### Selection of a crystal by band gap from crystals that contain sulfur

Which of 14 crystals that contain sulfur has a band gap of 0.22 eV, within 0.05 eV? We calculated the band gap with LDA in FLEUR MaX-R8.1, one candidate at a time. The crystal structures had previously been relaxed with HSE06+D3. The following table gives the known mean atomic mass of each candidate.

```
candidate,mean atomic mass (u)
Mg2In2Te2S3 (P-3m1),69.96
CS2 (Cmce),25.38
Mg2Sc2Te2S3 (P-3m1),54.43
As2Te2S (R-3m),87.42
Sc2Te2S (R-3m),75.43
WS2 (P6_3/mmc),82.65
ZrTiS6 (Pm),41.43
InS (P6_3/mmc),73.44
La2Te2S (R-3m),113.02
Bi2Te2S (R-3m),141.04
GaS (R-3m),50.89
InS (R-3m),73.44
HfS2 (CdI2 type),80.87
AlS (P6_3/mmc),29.52
```

For crystals that contain sulfur, earlier results indicate that the band gap is mostly smaller where the mean atomic mass is higher. The search made use of this relation.

We began with As2Te2S, for which the band gap is 0.50 eV.

Since the result is too high, La2Te2S, whose mean atomic mass is higher at 113.02 u, was calculated next, giving 1.02 eV.

Contrary to the rule of thumb, the result for La2Te2S moved away from the target, indicating that the mean atomic mass is not the only factor. To lower the result, we selected a crystal with a higher mean atomic mass: Bi2Te2S, at 141.04 u. Its calculation yields 0.23 eV.

As this value matches the target within the tolerance, the search ends with this crystal, after three runs in total.